### Selection from films that contain calcium on the basis of ionisation energy

Which of 16 films that contain calcium has an ionisation energy of 6.1 eV, within 0.2 eV, was determined by calculating the ionisation energy of the candidates one by one with r2SCAN in VASP 6.6.1. The crystal structures had been relaxed beforehand with PBE.

Below, the band gap known from earlier calculations is tabulated for each of the candidates.

| candidate | crystal structure | film | band gap (eV) |
|---|---|---|---|
| CaMg2Bi2(11-20) | P-3m1 | 9.6 Å | 1.0 |
| SrCaGe(100) | Pnma | 8.2 Å | 0.2 |
| CaGa2As2(11-20) | R-3m | 4.0 Å | 1.3 |
| CaHfTeO2(100) | I4mm | 3.8 Å | 2.0 |
| KCaCO3F(11-20) | P-6m2 | 10.3 Å | 4.7 |
| CaF2(111) | – | 13 Å, F at the surface | 7.5 |
| Ca2Zn2SeS3(11-20) | P3m1 | 8.3 Å | 2.9 |
| SrCa2Br2F4(110) | – | 10 Å, Br at the surface | 4.7 |
| CaV2O6(110) | C2/m | 3.5 Å | 2.9 |
| CaZn2Sb2(10-11) | P-3m1 | 6.9 Å | 0.8 |
| Ca2HF3(111) | – | 13 Å, H at the surface | 5.1 |
| CaMgS2(10-10) | R-3m | 6.7 Å | 2.3 |
| CaClF(11-20) | P6_3/mmc | 7.8 Å | 6.1 |
| Ba2CaMoO6(110) | Fm-3m | 6.0 Å | 2.8 |
| Ca2BrF3(111) | – | 13 Å, Br at the surface | 4.7 |
| SrCa2F6(110) | – | 10 Å, F at the surface | 7.3 |

Among films that contain calcium, a larger band gap has been found in earlier results to go mostly with a higher ionisation energy, and the selection was guided accordingly.

The calculation for CaZn2Sb2(10-11), chosen as the first candidate, yielded 4.5 eV. A crystal with a larger band gap was required, since the result was too low. For Ba2CaMoO6(110), with 2.8 eV, the calculation yielded 4.9 eV. The value being below the target, the next candidate was KCaCO3F(11-20), which has a larger band gap (4.7 eV). It gave 6.0 eV. This crystal is therefore the one that was sought, and the search was ended.